Using PBE in Quantum ESPRESSO, we calculated the minimum direct gap for one candidate at a time in order to find which of 13 crystals of four elements reaches 1.100 eV within 0.100 eV. The structures were not relaxed in this step but had already been optimised with PBEsol.

For each candidate the mean atomic mass is already available, and the values are listed below.

| candidate | structure | mean atomic mass (u) |
|---|---|---|
| KLaZr2O6 | Pmm2 | 45.64 |
| Al2GaInO6 | P-3m1 | 33.45 |
| InTl2BiF6 | Fm-3m | 84.65 |
| Hf2SiGeO8 | I-4 | 48.81 |
| GaInAsP | Cm | 72.61 |
| Cd5PbTeSe5 | Cm | 107.64 |
| SrCaZr2O6 | I-42m | 40.61 |
| Y2Ni2BiSb | R3m | 104.32 |
| TaNbAg2O6 | R-3 | 58.56 |
| HfTi2Pb3O9 | P4mm | 69.32 |
| Li2NbBiO6 | R-3 | 41.18 |
| KLiBi2O6 | R3 | 56.00 |
| Hf3TeSe4S | Cm | 112.33 |

Among crystals of four elements, earlier results show that a higher mean atomic mass generally goes with a smaller minimum direct gap. This trend guided the choice of candidates.

The first candidate, HfTi2Pb3O9, gave a minimum direct gap of 2.027 eV.

Since the value was too high, InTl2BiF6 was calculated next, its mean atomic mass of 84.65 u being higher. The result was 1.361 eV.

To lower the value, a candidate with a higher mean atomic mass was selected. Y2Ni2BiSb, with 104.32 u, gave 1.001 eV.

As the value lies within the tolerance, this is the crystal sought, found after three runs.